For HfSi3O8 (P2), the aim is a minimum direct gap of 5.345 eV within 0.010 eV, reached by varying the biaxial strain in the (001) plane. The runs use r2SCAN in VASP. The calculations start from structures that had already been relaxed with PBE. Calculations are available only at the settings -1.5, -0.75, 0, +0.75 and +1.5 %.

The opening run is made at -1.5 % and gives 5.585 eV. The value from the first run, made at the end of the available range, is too high. The search accordingly moves to the settings that remain on one side, beginning with -0.75 %, which gives 5.569 eV.

Because the previous step fell short, the setting is advanced to +0.75 %. The result is 5.447 eV. A straight line through the last two runs reaches the target at about +2.00 %. The nearest available setting is +1.5 %, which gives 5.352 eV. The result therefore matches the target of 5.345 eV within the tolerance, and no further runs are needed.